## The share of Cu replaced by Au at which YCu (CsCl type) reaches a given bulk modulus

To find the share of Cu replaced by Au at which YCu (CsCl type) has a bulk modulus of 96.6 GPa (within 0.9 GPa), calculations were run with PBEsol using VASP 6.6.1. The settings covered by the runs are 0, 33.3, 66.7 and 100 %. No other settings can be checked with this data.

At 0 %, the first calculation gives 78.0 GPa. The first run used a setting at one end of the available range, and its value came out too low. Only settings on one side of it remain, so the next run uses 66.7 %. It gives 90.2 GPa. The last step went the right way but not far enough, so the next run is at 100 %, further on. It gives 96.4 GPa. This meets the target of 96.6 GPa within the tolerance. The search took three runs in total.